The task is to find the thickness of a film with (001) faces giving SrO (rock salt) a minimum direct gap of 2.436 eV, to within 0.006 eV. Runs are done with PBE in VASP. Calculations can be run at 7.8, 10.4, 13 and 15.6 Å and at no other settings.

Starting at 13 Å gives 2.417 eV. The value is too low. With one run the direction is unknown, so we try 10.4 Å, which gives 2.368 eV.

Wrong direction. We switch to the other side, 15.6 Å, and get 2.433 eV. The result meets the target of 2.436 eV within tolerance, and the search is complete.